**Finding the strain along [010] under uniaxial stress that gives HgSnTeSe (Pmm2) the required density**

We want the strain along [010] under uniaxial stress at which HgSnTeSe (Pmm2) has a density of 7.789 g/cm³, to within 0.005 g/cm³. The runs below use PBE+D3(BJ) in VASP. For this question, the choice is limited to 0, +1.5, +3 and +4.5 %, since those are the only settings at which runs are possible.

Starting at 0 %, we obtain 7.899 g/cm³. At this point the result is too high. It is known that stretching a crystal usually lowers its density. Following that, the next run uses +3 %, and the value there is 7.827 g/cm³. A straight line through the last two runs reaches the target at about +4.6 %. The nearest available setting is +4.5 %, which gives 7.792 g/cm³. That result is close enough to the target, and the search ends.